### Selection of a crystal by effective hole mass from crystals of three elements

This search runs through 12 crystals of three elements one at a time, calculating the effective hole mass with LDA in FLEUR, until one gives 0.142 mₑ within 0.020 mₑ. The geometries had been relaxed with PBEsol before the present calculations. Known values of the band gap, from previous calculations, for all candidates:

```
candidate                   band gap (eV)
CdPbSe2 (P-4m2)                      0.57
NbBiO4 (Cmmm)                        1.35
CsPbBr3 (cubic perovskite)           1.39
MgGeN2 (R-3m)                        2.27
BaLiBi (P6_3/mmc)                    0.43
MgZnO2 (R-3m)                        2.61
Ca3SbN (Pm-3m)                       0.32
Lu2InN3 (P-3m1)                      1.03
LuNiP (half-Heusler)                 0.53
Mg3CdS4 (P-43m)                      2.50
HfSiC2 (P6_3mc)                      0.98
MgZnSe2 (P3m1)                       1.46
```

Earlier results for crystals of three elements show that those with a larger band gap mostly have a larger effective hole mass. This guides the choice of candidates.

For Mg3CdS4, the first candidate, the effective hole mass is 0.561 mₑ. Since the value is above the target, the search moves to a smaller band gap. CsPbBr3, at 1.39 eV, yields 0.133 mₑ. This matches 0.142 mₑ within the tolerance. The search ends here.